Band gap of Si5SnC6 (Cm) as a function of biaxial strain in the (001) plane

The target is a band gap of 2.013 eV ± 0.020 eV for Si5SnC6 (Cm). The required biaxial strain in the (001) plane is found from PBE runs in CP2K. Structures were relaxed beforehand with r2SCAN. Calculations are available only at -3.6, -2.4, -1.2 and 0 %.

At 0 %, the result is 2.113 eV. The first run, at an extreme setting, gave a value too high, so only settings on one side remain. −2.4 % is next and gives 1.914 eV. The linear estimate is about −1.2 %. Its nearest available setting, −1.2 %, returns 2.018 eV. This satisfies the tolerance, and the search is complete after three runs.

The following table collects all runs above, in order of execution.

| strain (%) | band gap (eV) |
|---|---|
| 0 | 2.113 |
| −2.4 | 1.914 |
| −1.2 | 2.018 |